Among 11 films that contain oxygen, I looked for one with an ionisation energy of 5.257 eV, within 0.090 eV, calculating one at a time with LDA in VASP 6.6.1. Before these calculations, I relaxed the structures with PBEsol. From calculations done before, the band gap of each candidate is as follows:

```json
[
  {"candidate": "ZrO2(101)", "crystal structure": "P4_2/nmc", "film": "11.8 Å", "band gap (eV)": 3.6},
  {"candidate": "Cu4SO(110)", "crystal structure": "P-43m", "film": "6.4 Å", "band gap (eV)": 0.6},
  {"candidate": "AlInCu2O4(11-20)", "crystal structure": "P-3m1", "film": "7.7 Å", "band gap (eV)": 0.4},
  {"candidate": "Ta2O5(010)", "crystal structure": "Cmmm", "film": "6.5 Å", "band gap (eV)": 1.8},
  {"candidate": "Si2N2O(010)", "crystal structure": "Cmc2_1", "film": "11.0 Å", "band gap (eV)": 3.1},
  {"candidate": "SiO2(110)", "crystal structure": "C222_1", "film": "4.4 Å", "band gap (eV)": 5.4},
  {"candidate": "MgSnO3(11-20)", "crystal structure": "R-3", "film": "5.3 Å", "band gap (eV)": 2.0},
  {"candidate": "HfTiO4(001)", "crystal structure": "P2_1", "film": "5.0 Å", "band gap (eV)": 2.6},
  {"candidate": "Bi2SeO2(101)", "crystal structure": "I4/mmm", "film": "11.1 Å", "band gap (eV)": 1.3},
  {"candidate": "MgSnO2(010)", "crystal structure": "P2_1/m", "film": "5.3 Å", "band gap (eV)": 1.4},
  {"candidate": "Ti2N2O(010)", "crystal structure": "Cmc2_1", "film": "12.0 Å", "band gap (eV)": 1.9}
]
```

For films that contain oxygen, previous results suggest that the band gap and the ionisation energy mostly rise together. Candidates with a larger band gap should therefore have a higher ionisation energy, and I chose on that basis.

First up was MgSnO2(010), with a result of 4.758 eV.

The value was below the target. Going to a larger band gap meant MgSnO3(11-20), at 2.0 eV, which gave 7.169 eV.

That is too high, so the next candidate needed a smaller band gap: Ta2O5(010), with 1.8 eV. It gave 5.943 eV.

The search has come to an end without a match. Going by the results so far and the rule that guided the search, the crystal we want should have a band gap between 1.4 eV and 1.8 eV, but none of the untried candidates falls in that range. The closest I got was MgSnO2(010), at 4.758 eV.